# Finding the biaxial strain in the (010) plane that gives BN (Fmm2) a chosen band gap

Using mBJ in VASP, I searched for the biaxial strain in the (010) plane at which BN (Fmm2) has a band gap of 4.84 eV, with a tolerance of 0.02 eV. All structures had first been relaxed with rev-vdW-DF2, and these relaxed structures were then used for the calculations. Only a fixed set of settings was available for the calculations, namely -3, -1.5, 0, +1.5 and +3 %, so the answer has to be one of these.

A first run was made at -3 %, and the result is 5.24 eV.

The first run used the setting at one end of the available range, and the value it gave was too high. This meant that only the settings on one side of it were left to try, so the next run used 0 %, which gave 5.05 eV.

The last two runs, joined by a straight line, point to about +3.3 %. At +3 %, the closest setting to that, the value is 4.85 eV.

Since this is within the tolerance, the search stopped at this point, having taken three runs.